Matching a desired band gap within a set of films that contain nitrogen

We want to find, among 14 films that contain nitrogen, one whose band gap is 1.9 eV to within 0.1 eV. Each candidate is calculated in turn with PBEsol in Quantum ESPRESSO.

Earlier calculations provide the mean nearest-neighbour distance of each candidate, and we list these values here.

```
candidate          crystal structure                    film  mean nearest-neighbour distance (Å)
ZnSiN2(100)                   Pna2_1                   5.2 Å                                 1.72
Sc2Al3GaN6(10-10)                  –  9 Å, Sc at the surface                                 1.92
Sc3InN4(100)                  I4/mmm                  11.3 Å                                 2.20
B4PN3(11-20)                    P3m1                   5.4 Å                                 1.48
ZrTiN2(110)                   P4/mmm                   6.6 Å                                 2.13
Al5GaN6(10-10)                  P31m                   4.7 Å                                 1.83
Y2Sc2InN5(100)                  C2/m                   4.8 Å                                 2.05
InN(001)                   rock salt                  11.6 Å                                 2.30
GaIn3N4(010)                      Cm                   6.9 Å                                 2.00
TiN(001)                   rock salt                   8.4 Å                                 2.03
Ga2AsN(11-20)                   P3m1                   5.4 Å                                 2.04
HfTiN(100)                    Pmn2_1                   7.8 Å                                 2.05
NaN3(100)                       C2/m                   8.9 Å                                 1.50
Zr2Ti2NbN5(010)                 Immm                   8.8 Å                                 2.13
```

For films that contain nitrogen, a larger mean nearest-neighbour distance mostly goes with a smaller band gap, as earlier results show. We use this to choose among the candidates.

1. A first calculation for ZnSiN2(100) yields a band gap of 2.3 eV.
2. Being above the target, this points to a larger mean nearest-neighbour distance, so we try Al5GaN6(10-10) at 1.83 Å. It yields 2.0 eV.

It matches the target of 1.9 eV, and the search stops with this crystal.